**Screening films that contain cadmium for a given surface energy**

This section looks for a surface energy of 0.25 J/m², within 0.04 J/m², among 12 films that contain cadmium. We compute the surface energy of each candidate separately, with PBEsol in the unnamed plane-wave code. Earlier calculations provide the mean nearest-neighbour distance for each candidate, as listed in the table.

| candidate | crystal structure | film | mean nearest-neighbour distance (Å) |
|---|---|---|---|
| Cd3Hg2SeS4(100) | I-4m2 | 6.3 Å | 2.49 |
| ZnCd2S3(100) | C2 | 18.0 Å | 2.38 |
| Cd4PbS5(010) | C2/m | 3.9 Å | 2.48 |
| ZnCdO2(11-20) | P3m1 | 8.4 Å | 1.98 |
| CdSbS2Br(010) | C2/m | 3.9 Å | 2.51 |
| CdSe(110) | rock salt | 4.0 Å | 2.59 |
| CdBiBrO2(010) | P2_1/m | 4.2 Å | 2.20 |
| HfCdO3(11-20) | R3c | 8.3 Å | 2.04 |
| MgZnCdO3(010) | Cm | 10.0 Å | 1.96 |
| Cd5HgO6(010) | C2/m | 10.0 Å | 2.27 |
| CdHg4Te4Se(11-20) | R3m | 4.6 Å | 2.69 |
| CdPb3Te4(11-20) | R-3m | 6.7 Å | 2.94 |

In earlier results for films that contain cadmium, the mean nearest-neighbour distance and the surface energy mostly move in opposite directions. A larger mean nearest-neighbour distance thus points to a lower surface energy. This guides the choice.

The search begins with Cd4PbS5(010), which gives a surface energy of 0.40 J/m². The value exceeds the target. A larger mean nearest-neighbour distance is called for. CdSe(110) has 2.59 Å and gives 0.40 J/m². This lies above the target. We therefore try CdHg4Te4Se(11-20), whose mean nearest-neighbour distance is larger, at 2.69 Å. Its result is 0.15 J/m². The search ended without a match. The results so far and the search rule place the wanted crystal at a mean nearest-neighbour distance between 2.59 Å and 2.69 Å. No untried candidate falls in that range. The closest result was that of CdHg4Te4Se(11-20), at 0.15 J/m².